Which of 11 crystals of space group R3m that contain ruthenium has a minimum optical phonon frequency of 82 cm⁻¹, within 2 cm⁻¹? The minimum optical phonon frequency is calculated for one candidate at a time with PET-OMat-S in UPET 0.3.1.

The table below lists the bulk modulus of each candidate, taken from earlier calculations.

```
candidate     bulk modulus (GPa)
Co2NiRuSi8                 149.8
Nb3V3Ru2                   209.6
CoPtRu2Si8                 161.4
CrCd2Pt2Ru                  49.6
Co3Ni3Ru                   187.6
Ni2PdRu2Si10               144.8
CoPdRu2Si8                 152.4
CoNiRu2Si8                 156.2
Ni2PtRu2Si10               147.8
CoRu3Mo3                   246.2
Co2RhRu2                   209.1
```

For crystals of space group R3m that contain ruthenium, earlier results indicate that the minimum optical phonon frequency is mostly higher where the bulk modulus is higher. The search uses this to decide which candidate to try.

Starting with Co3Ni3Ru, the calculated minimum optical phonon frequency is 66 cm⁻¹. To bring the value up, the next candidate should have a higher bulk modulus. The choice is Nb3V3Ru2, at 209.6 GPa, which gives 134 cm⁻¹. The last two results, joined by a straight line, meet the target at a bulk modulus of about 192.8 GPa. Of the remaining crystals, Co2RhRu2 (209.1 GPa) is closest. It gives 82 cm⁻¹. This crystal is the one that was looked for, so the search ends here.